Exercise: at which pressure does the density of VC (rock salt) reach 6.29 g/cm³, within 0.02 g/cm³? We answer this with calculations using PBEsol in ABINIT. The allowed settings are 0, 5, 10, 15 and 20 GPa. We cannot run a calculation at any other setting.

The first run is at 0 GPa. It gives 5.96 g/cm³. The value so far is too low. We know that pressure raises the density. So the next setting is 10 GPa, on the side this points to. It gives 6.13 g/cm³. The last two runs define a straight line. On it, the target lies at roughly 19.4 GPa. The closest setting we can use is 20 GPa, which gives 6.29 g/cm³. The result lies within the tolerance. We are done after three runs.